Objective: identify which of 11 crystals that contain tantalum has a mean nearest-neighbour distance of 2.4142 Å, within 0.0070 Å. The mean nearest-neighbour distance is calculated for one candidate at a time with r2SCAN+D3(BJ) in VASP 6.6.1.

The mean atomic mass of each candidate is already known and is listed below.

| candidate | mean atomic mass (u) |
|---|---|
| TaWSeS3 (P3m1) | 90.0 |
| TaPt2Te3Se3 (P3m1) | 132.3 |
| TaPt2Se4S2 (P3m1) | 105.7 |
| Ta3NbS8 (R3m) | 74.4 |
| TaMo3S8 (P-6m2) | 60.4 |
| TaTeS (P-6m2) | 113.5 |
| TaMo3TeS7 (Cm) | 68.4 |
| TaW3SeS7 (P3m1) | 86.3 |
| LuTaSe2S2 (Pm) | 96.3 |
| TaNbS4 (Pm) | 67.0 |
| TaSnS4 (P2/m) | 71.3 |

Selection rule, valid for crystals that contain tantalum: a higher mean atomic mass mostly indicates a larger mean nearest-neighbour distance, according to earlier results.

1. The search begins with LuTaSe2S2, which gives 2.5210 Å.
2. To lower the result, TaMo3S8 is chosen, whose mean atomic mass is lower (60.4 u). Its value is 2.4171 Å.

The value lies within the tolerance around the target of 2.4142 Å, so this crystal is the one sought.